Here it is shown how one of 12 crystals that contain palladium can be found with a density of states near the Fermi level within 0.01 states/eV per atom of 0.39 states/eV per atom. Each calculation is made with HSE06 in the unnamed code and covers a single candidate. Before these calculations, the crystal structures had been relaxed with r2SCAN.

The following table lists the mean atomic mass of each candidate, which is already known.

```
candidate  structure  mean atomic mass (u)
YPd2Ge2       I4/mmm                 89.40
NbPd2           Immm                101.92
PdPt            R-3m                150.75
AuPd            R-3m                151.69
TaPd2           Immm                131.26
CuPd            R-3m                 84.98
TiPd2Sn      Heusler                 94.85
AgPd            R-3m                107.15
TiPd2           Immm                 86.90
TaPd3       P6_3/mmc                125.05
NiPdGe2       P2_1/m                 77.59
ScPd2Sn      Heusler                 94.13
```

In earlier results for crystals that contain palladium, crystals with a higher mean atomic mass mostly showed a higher density of states near the Fermi level. Candidates are therefore picked with this trend in mind. First, TiPd2 is calculated, and a value of 0.34 states/eV per atom is found. The result lies below the target. For this reason ScPd2Sn is taken next, as its mean atomic mass is higher (94.13 u). A value of 0.36 states/eV per atom is obtained. From the last two results, a straight line suggests a mean atomic mass of about 104.98 u. The candidate closest to this is AgPd, with 107.15 u, and a value of 0.34 states/eV per atom is found. With AgPd, the search has moved away from the target, contrary to the rule of thumb. Mean atomic mass is thus only a rough guide, and further candidates are tried. A higher mean atomic mass should bring the value up, so TaPd2 is chosen, with 131.26 u. Its result is 0.47 states/eV per atom. The next candidate is chosen with a straight line through the last two results, which meets the target at a mean atomic mass of about 116.42 u. This is closest to TaPd3 (125.05 u), which gives 0.39 states/eV per atom. This crystal is therefore the one that was looked for, and the search is complete.